# Finding the pressure that gives CdCu2SnTe4 (I-42m) a chosen lattice parameter a

The question is which pressure brings the lattice parameter a of CdCu2SnTe4 (I-42m) to 6.1481 Å, within 0.0030 Å. Runs with PET-OMAD-S in UPET are used to find it. Runs could be carried out at 0, 0.5, 1 and 1.5 GPa and at no other setting.

Starting at 1 GPa, the calculation returns 6.1661 Å. The last result was too high. The correction follows from the fact that pressure usually shortens the lattice parameters. The next run was made at 1.5 GPa. This gave 6.1473 Å. The target was 6.1481 Å, and this result lies within the tolerance. The search therefore ends. An interpolation between the runs places the exact value of 6.1481 Å at about 1.479 GPa.